The question is what biaxial strain in the (010) plane brings the mean nearest-neighbour distance of Co5Re3 (Pmm2) to 2.546 Å, give or take 0.003 Å. It is settled by PET-OMat-S calculations in UPET 0.3.1. Runs are possible only at -2.4, -1.2, 0, +1.2 and +2.4 %.

First run at -1.2 %: the result is 2.501 Å.

0 % is tried next because the value so far is too low and stretching a crystal usually moves its atoms apart. The result is 2.526 Å.

A straight line through the two latest points meets the target at roughly +1.0 %. Next is +1.2 %, the nearest available, giving 2.540 Å.

The step was in the right direction but fell short. A run at +2.4 % gives 2.547 Å.

This lies close enough to the target of 2.546 Å, and the search stops after four runs.

Summary of every run, earliest first.

\begin{tabular}{lr}
\hline
strain (\%) & mean nearest-neighbour distance (Å) \\
\hline
-1.2 & 2.501 \\
0 & 2.526 \\
1.2 & 2.540 \\
2.4 & 2.547 \\
\hline
\end{tabular}